**Dependence of the maximum zone-centre phonon frequency without LO shift of MgZnO2 (Pmma) on biaxial strain in the (100) plane**

For MgZnO2 (Pmma), the aim is a maximum zone-centre phonon frequency without LO shift of 511.0 cm⁻¹ within 5.0 cm⁻¹, reached by varying the biaxial strain in the (100) plane. The runs use PBE+D3(BJ) in VASP 6.6.1. Calculations are available only at the settings -2, -1, 0, +1 and +2 %.

At 0 %, the initial run gives 545.6 cm⁻¹.

To learn which way to move from a value above the target, a second calculation is carried out at -2 %. It gives 605.2 cm⁻¹.

By a linear estimate through the last two points, the target lies at about +1.2 %. The next run therefore uses +1 % and gives 522.6 cm⁻¹.

The last step did not go far enough, so +2 % follows, with a result of 508.9 cm⁻¹.

The result therefore matches the target of 511.0 cm⁻¹ within the tolerance, and no further runs are needed.

Between the calculated points, the exact target of 511.0 cm⁻¹ corresponds to roughly +1.85 %.